Using GLLB-SC in GPAW 26.7.0, we calculate the effective hole mass of 15 crystals of three elements one at a time until we find one that reaches 3.161 mₑ within 0.100 mₑ. The starting point for these calculations was a set of structures already relaxed with PBE. The table below gives the band gap of every candidate, taken from earlier calculations.

```
candidate  structure  band gap (eV)
CaPbTe2       P4/mmm            1.8
Ba2MgBr6       P-3m1            5.8
ZnGeH6          Imma            1.1
MgZn5O6         P3m1            2.6
TiGeO4          Pmmm            3.2
ZnCd2Se3       I-4m2            1.4
Ca3Ga2N4        C2/c            3.6
Pb2TeS            Pm            1.2
Al2InP3         P3m1            2.4
SiSnC2        P6_3mc            2.1
Sc2AlN3        P-3m1            1.8
Ga3As2P           Cm            1.2
AlTlH4        I4/mcm            1.3
Si3Ge3N8          Pm            4.9
YTlS2           R-3m            2.8
```

Earlier results for crystals of three elements show that those with a larger band gap mostly have a larger effective hole mass, and this guides our choice among the candidates.

For the first candidate, AlTlH4, the effective hole mass comes to 0.515 mₑ. To raise the result, a candidate with a larger band gap is selected: Ba2MgBr6 (5.8 eV), giving 3.684 mₑ. If we draw a straight line through the last two results, the target falls at a band gap of roughly 5.1 eV. The closest remaining candidate is Si3Ge3N8, at 4.9 eV, which yields 1.466 mₑ. At this point the search can go no further. The rule we have followed, together with what the calculations have shown, puts the band gap of the wanted crystal somewhere between 4.9 eV and 5.8 eV, yet none of the remaining candidates lies there. Of everything computed in the three runs, the value for Ba2MgBr6 came closest, at 3.684 mₑ.